For RuSi (CsCl type), find the biaxial strain in the (001) plane at which the in-plane stress comes to 4.72 GPa within 1.00 GPa. Each run is a calculation with optB88-vdW in CP2K 2026.2. The setting must be one of -2, -1, +1 and +2 %, as no other runs are possible.

A first calculation at -1 % yields -5.55 GPa. So far the result is too low, and more stretching needs more tensile stress. This points to +1 % as the next setting. It gives 5.13 GPa. That result is close enough to the target of 4.72 GPa, and the search stops after two runs.